# Biaxial strain in the (0001) plane required for a target strain normal to the plane of NaAgBrCl (R3m)

Calculations with PBEsol in Quantum ESPRESSO 7.5 determine the biaxial strain in the (0001) plane at which the strain normal to the plane of NaAgBrCl (R3m) comes to 1.6 %, within 0.2 %. The choice of setting is restricted to -1.5, -0.75, +0.75 and +1.5 %.

First run: −0.75 %, with 1.0 %.

The value so far is too low. Since a crystal that is stretched in a plane usually gets thinner across it, the next setting is −1.5 %, which gives 2.0 %.

Between the neighbouring settings −1.5 % and −0.75 %, the results pass the target 1.6 % without either coming within the tolerance. Setting −1.5 % comes closest, with 2.0 %. By linear interpolation the target would be reached at about −1.20 %.